# Screening crystals of space group Fmm2 for a target minimum direct gap

Using r2SCAN in VASP 6.6.1, we calculate the minimum direct gap of 11 crystals of space group Fmm2 one by one until we find a minimum direct gap of 5.46 eV within 0.20 eV. Previous calculations have already given the mean nearest-neighbour distance of all candidates, summarised below.

| candidate | mean nearest-neighbour distance (Å) |
|---|---|
| In4TeSe2S | 2.7990 |
| Ga2In2Te3Se | 2.8572 |
| Ba3Ti2O7 | 2.1394 |
| Si3GeO8 | 1.6130 |
| Ga4TeSeS2 | 2.5311 |
| ZrSi3O8 | 1.6379 |
| TiSi3O8 | 1.6254 |
| In4TeSeS2 | 2.7672 |
| Cs2PtCl3F3 | 2.3994 |
| Cs2PtI3F3 | 2.5030 |
| Cs2PtBr3F3 | 2.4679 |

In earlier work on crystals of space group Fmm2, crystals with a larger mean nearest-neighbour distance mostly had a smaller minimum direct gap. We rely on this trend, within crystals of space group Fmm2, to pick the next candidate.

For In4TeSeS2, the first crystal we calculate, the minimum direct gap is 0.22 eV. The result is below target, so Si3GeO8, with a smaller mean nearest-neighbour distance of 1.6130 Å, is next. It gives 5.53 eV. We have found the crystal we were looking for, after two runs.